**Selection of crystals that contain zinc by band gap**

Among 11 crystals that contain zinc, one with a band gap of 0.91 eV, within 0.20 eV, was sought. Candidates were calculated one after another with PBE+D3(BJ), using GPAW. Structural relaxation had been done beforehand with r2SCAN. For all candidates, the mean atomic mass was known beforehand:

```
candidate     structure  mean atomic mass (u)
ZnCd3Se4             Pc                  89.8
Zn3Si2GeP6         P31m                  42.6
ZnF2             P6_222                  34.5
Zn3CdHg2S6           Cm                  75.2
ZnO            P4_2/mnm                  40.7
SrZn2Sb2          P-3m1                  92.4
ZnSnSeS          P4/mmm                  73.8
ZnSe           wurtzite                  72.2
ZnBe2Cl6           C222                  32.9
ZnCdSi2O6            R3                  33.0
ZnTe        zinc blende                  96.5
```

The search was guided by a trend seen earlier for crystals that contain zinc: where the mean atomic mass was higher, the band gap was mostly smaller. ZnF2 was calculated first. Its band gap was 4.30 eV. The value lay above the target, so ZnCd3Se4, with a higher mean atomic mass (89.8 u), followed. It gave 0.70 eV. The value lay below the target, so Zn3CdHg2S6, with a lower mean atomic mass (75.2 u), followed. It gave 0.74 eV. This was the crystal sought, and the search ended after three runs.